Which of 12 crystals that contain nitrogen has a band gap of 0.44 eV, give or take 0.10 eV? To answer this, we calculate the band gap of one candidate after another, using LDA in CP2K. Before these calculations, all structures were relaxed with a different method, rVV10. For each candidate we already know the mean atomic mass, as listed below.

\begin{tabular}{lr}
\hline
candidate & mean atomic mass (u) \\
\hline
AlBN2 (Amm2) & 16.5 \\
AlB2N3 (Amm2) & 15.1 \\
AlB3N4 (C2/m) & 14.4 \\
B6AsN5 (R32) & 17.5 \\
Ga3In3Sb2N4 (P3m1) & 71.1 \\
GaB3P2N2 (Pmm2) & 24.0 \\
B2AsN (Imm2) & 27.6 \\
H17C20N2ClO4 (P1) & 8.7 \\
AlB3As2N2 (Pmm2) & 29.7 \\
AlB2N3 (R32) & 15.1 \\
AlBAsN (P3m1) & 31.7 \\
ScB2N3 (R32) & 18.1 \\
\hline
\end{tabular}

For crystals that contain nitrogen, earlier results suggest that a higher mean atomic mass mostly goes with a smaller band gap. This trend helps us decide which candidate to try next.

Our first choice is AlB3N4. Its band gap is 2.62 eV. Since we are above the target, the next candidate should have a higher mean atomic mass. We choose AlBAsN, whose mean atomic mass is 31.7 u, and get 0.00 eV. From the last two results, a linear estimate gives a mean atomic mass of roughly 28.8 u. Among the candidates left, AlB3As2N2 is nearest with 29.7 u. The result is 0.00 eV. Too low. A crystal with a lower mean atomic mass should bring us closer, so we try GaB3P2N2 with 24.0 u, which gives 0.48 eV. That makes this crystal the one sought, and no further candidates need to be checked.